# A screen of crystals of three elements by maximum zone-centre phonon frequency without LO shift

Using r2SCAN+D3(BJ) in the unnamed plane-wave code, we calculate the maximum zone-centre phonon frequency without LO shift of 11 crystals of three elements one by one until one reaches 1061.29 cm⁻¹, within 50.00 cm⁻¹. For each candidate, the volume per atom is already known from previous calculations:

```
candidate  structure  volume per atom (Å³)
MoSiC2        P6_3mc                  11.5
ZrTiS4         P-3m1                  20.9
BiTeI         P6_3mc                  38.7
LaScO3         P-6m2                  18.5
SnBr2F2         Cmmm                  27.6
H3SeC4        P2_1/c                  12.0
MgP2O6          C2/m                  11.0
C4S3F4           P-1                  15.8
Lu2Zr2O7       Fd-3m                  12.7
C4S3Cl4          P-1                  20.7
ZnSnSe2          R3m                  27.1
```

Within crystals of three elements, the maximum zone-centre phonon frequency without LO shift has mostly been lower where the volume per atom is larger, according to earlier results. This rule, limited to crystals of three elements, steers the choice of candidates.

First calculated is C4S3Cl4, and the result is 1423.81 cm⁻¹. Since the result lies above the target, we turn to a crystal with a larger volume per atom. This is ZnSnSe2, at 27.1 Å³, and it gives 249.27 cm⁻¹. A straight line through the last two results puts the target at a volume per atom of about 22.7 Å³. Of the candidates left, ZrTiS4 comes nearest (20.9 Å³), and it gives 374.12 cm⁻¹. No crystal was found. Taken together, the computed values and the search rule indicate that the wanted volume per atom lies between 20.7 Å³ and 20.9 Å³. None of the candidates not yet computed falls there. Of the crystals computed, C4S3Cl4 came closest, with 1423.81 cm⁻¹.